We ask at which share of In replaced by Sc the lattice parameter c of GaInN2 (Cm) reaches 5.8644 Å, within 0.0040 Å, and answer with PBEsol calculations in VASP. Here the calculation accepts only a few settings, namely 0, 25, 50, 75 and 100 %.

We start with 75 % and obtain 5.8763 Å.

The result is above the target. To find the direction, we run at 25 % as well, and obtain 5.8484 Å.

We fit a straight line to the last two runs and read off about 54 %. The run at 50 %, nearest to that, gives 5.8664 Å.

This result meets the target within the tolerance, and the search ends.